### Choosing the strain along [010] under uniaxial stress at which Ni5AuSn2 (Amm2) attains a required volume per atom

At which strain along [010] under uniaxial stress does the volume per atom of Ni5AuSn2 (Amm2) reach 13.82 Å³, to within 0.01 Å³? Calculations with PET-OMat-S in UPET are used to find out. Runs are possible at -4.5, -3, -1.5 and 0 % and at no other settings.

The search starts at −1.5 %. The result there is 13.88 Å³.

As things stand the result is too high. We know that stretching a crystal usually gives it more volume, and this points towards −3 %. That setting gives 13.82 Å³.

Since this is close enough to 13.82 Å³, the search ends at this point.